**Which biaxial strain in the (001) plane yields the wanted strain normal to the plane for Li3Sb (Fm-3m)**

At what biaxial strain in the (001) plane does Li3Sb (Fm-3m) have a strain normal to the plane of 1.9 %, within 0.2 %? r2SCAN runs in VASP 6.6.1 are used to find out. At -1.6, -0.8, +0.8 and +1.6 % a run is possible, and at no other setting.

Run one: +1.6 %, giving -1.5 %.

The value so far is too low. Since a crystal that is stretched in a plane usually gets thinner across it, the next setting is -0.8 %. It gives 1.0 %.

The last two results, joined by a straight line, point to about -1.66 %. At -1.6 %, the closest setting, the value is 1.8 %.

Close enough to 1.9 %. The search stops after three runs.